Among 13 crystals that contain lithium, I search for a mean nearest-neighbour distance of 2.3664 Å within 0.0400 Å, using PBEsol in GPAW for one candidate after another.

Each candidate's mean atomic mass is known beforehand and appears below.

```
candidate                  mean atomic mass (u)
Li2AgSb (F-43m)                              61
Na3LiS6 (Cm)                                 27
LiY2Ru (Heusler)                             71
CaLiPb (P-6m2)                               85
LiGaS2 (P-3m1)                               35
Li4TiS4 (I-42m)                              23
LiSrH3 (cubic perovskite)                    20
LiLu4GaS8 (F-43m)                            74
Li2TaNbSe6 (R3)                              76
Li6MoO6 (R-3)                                18
Li2TlCd (F-43m)                              83
Li2GeTe3 (Imm2)                              78
Li3AgCl4 (R-3m)                              34
```

Earlier results for crystals that contain lithium show that those with a higher mean atomic mass mostly have a larger mean nearest-neighbour distance. I used this to choose among the candidates. Li3AgCl4 comes first, and its mean nearest-neighbour distance is 2.5720 Å. The result is too high. I move to a lower mean atomic mass and try Li6MoO6 (18 u), which gives 1.9303 Å. A straight line through the last two results puts the target at a mean atomic mass of about 29 u. Of the remaining candidates, Na3LiS6 comes nearest (27 u), and it gives 2.3797 Å. So this crystal is the one I was looking for, found after three runs.